The task is to find the share of B replaced by C at which VWB2 (Amm2) has a lattice parameter c of 7.86 Å, to within 0.02 Å. Calculations with PET-OMAD-S, run in UPET, are used for this. For this question, the available settings are 0, 25, 50 and 75 % only.

The search starts at 50 %. The result there is 8.09 Å. The value is above the target. Since a single point gives no direction, a second run follows at 25 %. It gives 8.13 Å.

The value moved away from the target, so the direction is reversed. At 75 % the result is 7.87 Å. The target is reached at 75 %, with 7.87 Å, after three runs in total.